The aim is to identify, among 13 crystals of space group P-3m1, a crystal whose minimum direct gap is 6.2 eV within 0.2 eV. Calculations with HSE06@PBE in GPAW 26.7.0 are performed on one candidate at a time. The atomic positions and cell shapes were taken from earlier relaxations carried out with PBE+D3(BJ).

For all candidates, the mean atomic mass is available beforehand and appears in the table that follows.

```
candidate  mean atomic mass (u)
AlBN2                        16
ZrSn2S6                      58
ZrSnS4                       56
ZrP2H2O6                     23
Mo2TeSe3                     93
ZnCd2Cl6                     56
Al2CdSiO6                    29
Hf2SnS6                      74
MgH2O2                       12
ZrSnO4                       46
HfSb2H2O6                    47
Sn3Se2S4                     71
ZrSnSe4                      88
```

The choice of candidates rests on earlier findings for crystals of space group P-3m1, according to which their mean atomic masses and minimum direct gaps mostly vary in opposite directions. The initial candidate, Al2CdSiO6, gives a value of 2.1 eV. Since the value falls short of the target, the search turns to a crystal with a lower mean atomic mass, namely MgH2O2 (12 u). The result is 6.4 eV. Accordingly, this is the crystal sought, and no further candidates need to be examined.